Question: at which biaxial strain in the (0001) plane does the density of AlB2PN2 (P3m1) reach 3.10 g/cm³, within 0.01 g/cm³? Answered by calculations with BLYP in SIESTA 5.4.2. Given: calculations can be carried out at -3, -2, -1 and 0 % and at no intermediate or further setting.

At 0 %, the first run gives 2.94 g/cm³. Result so far: too low. Known relation: stretching a crystal usually lowers its density. Next setting accordingly: −1 %. Value: 3.00 g/cm³. Estimate (straight line, last two runs): −2.7 %. Available setting closest to it: −3 %, with 3.10 g/cm³. The target is 3.10 g/cm³, and this result is within the tolerance. Total: three runs.